To find the pressure that gives Mg2Sn (antifluorite) a mean nearest-neighbour distance of 2.8607 Å within 0.0050 Å, I ran PET-OMat-S calculations in UPET. The available settings for runs are 0, 1.5, 3, 4.5 and 6 GPa, and no others.

The first setting is 0 GPa. The result is 2.9468 Å. The value so far is too high. Since pressure usually brings the atoms closer together, the next run was 3 GPa, which gave 2.8860 Å.

Drawing a straight line through the last two results puts the target near 4.2 GPa. I ran the nearest setting, 4.5 GPa, and got 2.8579 Å. That is close enough to 2.8607 Å, so no further runs are needed.